### Screening films that contain sodium by minimum direct gap

Our search covers 9 films that contain sodium. The target is a minimum direct gap of 1.8 eV with a tolerance of 0.1 eV. Each step is one calculation with LDA in CP2K 2026.2. Earlier calculations give the mean nearest-neighbour distance of each candidate. The table below lists these values.

```
candidate      crystal structure                    film  mean nearest-neighbour distance (Å)
NaNO2(010)                  Imm2                   5.4 Å                                 1.51
Na2Se(110)          antifluorite                   9.7 Å                                 2.83
NaBiS2(11-20)               R-3m                   8.0 Å                                 2.61
NaMgSb(001)               P4/nmm                   7.6 Å                                 3.04
NaAsClF5(001)                  –  8 Å, Cl at the surface                                 1.87
NaAsBrF5(001)                  –  8 Å, Br at the surface                                 1.89
NaSbO2(001)                 C2/c                   8.7 Å                                 2.05
NaAsF6(001)                    –   8 Å, F at the surface                                 1.80
Na3Bi(10-10)            P6_3/mmc                   4.7 Å                                 2.85
```

A trend from earlier results guides the choice. Among films that contain sodium, those whose mean nearest-neighbour distance is larger mostly have a minimum direct gap that is smaller.

Our first calculation is for NaAsBrF5(001). The minimum direct gap is 2.8 eV. Too high. To bring the value down, we move to a larger mean nearest-neighbour distance. The next candidate is NaBiS2(11-20) with 2.61 Å, and it gives 1.7 eV. We are now within the tolerance, so this is the crystal the search was meant to find.